### Volume per atom of Ga2AsP (P-4m2) as a function of biaxial strain in the (001) plane

For Ga2AsP (P-4m2), the question is which biaxial strain in the (001) plane gives a volume per atom of 22.14 Å³ within 0.03 Å³. Each run is an rSCAN calculation in GPAW 26.7.0. The answer is limited to the computed settings, which are 0, +1, +2 and +3 %.

First run: +3 %, giving 22.38 Å³. So far the value is too high. It is known that stretching a crystal usually gives it more volume. Accordingly +2 % is tried next and yields 22.15 Å³. This satisfies the tolerance. No more settings are tried.